## Adjusting biaxial strain in the (0001) plane to reach a set band gap for Sr3P2O8 (R-3m)

Calculations with LDA in VASP are used to find the biaxial strain in the (0001) plane at which the band gap of Sr3P2O8 (R-3m) equals 5.573 eV to within 0.010 eV. Only -0.8, 0, +0.8 and +1.6 % are available as settings for the runs.

A first run at 0 % gives a value of 5.728 eV. The value exceeds the target. To establish which way to go, a run at +1.6 % follows. It gives 5.566 eV. That meets the target of 5.573 eV within the set tolerance, so no further runs are needed.